At which pressure would the lattice parameter c of Si3N4 (P6_3/m) come to 2.882 Å, within 0.003 Å? This was determined by PET-MAD-S 1.6 calculations in UPET. The set of settings at which runs could be made was restricted to 0, 4, 8 and 16 GPa.

A first calculation was made at 0 GPa. The result was 2.902 Å. The run left the value too high. As pressure usually shortens the lattice parameters, the setting was moved to 8 GPa, and the result was 2.874 Å. A linear estimate from the last two runs put the target at about 5.7 GPa, so the next run was made at the nearest available setting, 4 GPa. It gave 2.887 Å. The target of 2.882 Å fell between the results of 4 GPa and 8 GPa, two neighbouring settings, and neither result was within the tolerance. The search therefore ended without a match. Of the two, 4 GPa came closest, with 2.887 Å. Interpolating linearly between the two results gave an estimate of about 5.5 GPa for the target.